## Finding a crystal with a given maximum zone-centre phonon frequency without LO shift among crystals of space group I-42d

The search covers 11 crystals of space group I-42d. Sought: a maximum zone-centre phonon frequency without LO shift of 391.50 cm⁻¹ within 8.00 cm⁻¹, calculated with PBEsol in CP2K, one candidate per run.

Candidates and their volume per atom from prior calculations:

| candidate | volume per atom (Å³) |
|---|---|
| SiO2 | 14.94 |
| AlAgSe2 | 24.65 |
| In2SnTe | 36.94 |
| AlAgTe2 | 30.83 |
| LiGaS2 | 19.85 |
| GaAuS2 | 20.87 |
| InAgS2 | 24.16 |
| InAuS2 | 23.77 |
| Sc2SnTe | 35.25 |
| AlAuTe2 | 30.08 |
| Lu2SnTe | 39.06 |

Guide for the search: in crystals of space group I-42d, earlier results pair a larger volume per atom mostly with a lower maximum zone-centre phonon frequency without LO shift. For InAgS2, calculated first, the result is 310.93 cm⁻¹. Being below the target, this result points to a crystal with a smaller volume per atom. GaAuS2, whose volume per atom is 20.87 Å³, gives 345.99 cm⁻¹. A straight line through the last two results puts the target at a volume per atom of about 16.60 Å³. Nearest among those left: SiO2 (14.94 Å³), giving 1067.27 cm⁻¹. From a linear estimate the target lies at a volume per atom of about 20.50 Å³. LiGaS2, with 19.85 Å³, comes nearest of those left and gives 388.32 cm⁻¹. This crystal is the one sought. Search complete.